Among 11 films that contain aluminium, one with an electron affinity of 2.78 eV, within 0.08 eV, was sought. Each candidate was calculated in turn with LDA in VASP. Earlier calculations had already given the mean nearest-neighbour distance for every candidate, as shown in the following table.

| candidate | crystal structure | film | mean nearest-neighbour distance (Å) |
|---|---|---|---|
| AlInSbN(11-20) | R3m | 3.8 Å | 2.06 |
| AlP(110) | zinc blende | 3.8 Å | 2.28 |
| Al2Ga2InP5(100) | Imm2 | 5.8 Å | 2.35 |
| ScAlCu2O4(11-20) | P-3m1 | 7.5 Å | 1.84 |
| AlIn2As2P(010) | Cm | 6.2 Å | 2.44 |
| InAlN2(11-20) | P3m1 | 9.8 Å | 1.91 |
| Al2Ga2InAs5(11-20) | R3m | 6.1 Å | 2.44 |
| Al5SbAs3P(11-20) | R3m | 8.1 Å | 2.42 |
| GaAlP2(11-20) | P3m1 | 11.5 Å | 2.32 |
| GaAl3As4(010) | Cm | 8.0 Å | 2.41 |
| ScZnAlO4(11-20) | R3m | 8.0 Å | 1.88 |

The choice of the next candidate was guided by earlier results for films that contain aluminium: in these, a larger mean nearest-neighbour distance was mostly found together with a larger electron affinity. The first candidate was AlIn2As2P(010), with an electron affinity of 4.98 eV. Being too high, this pointed to a crystal with a smaller mean nearest-neighbour distance. The choice was ScAlCu2O4(11-20), with 1.84 Å, and it gave 2.78 eV. The value was within the tolerance, so this crystal was taken as the result of the search.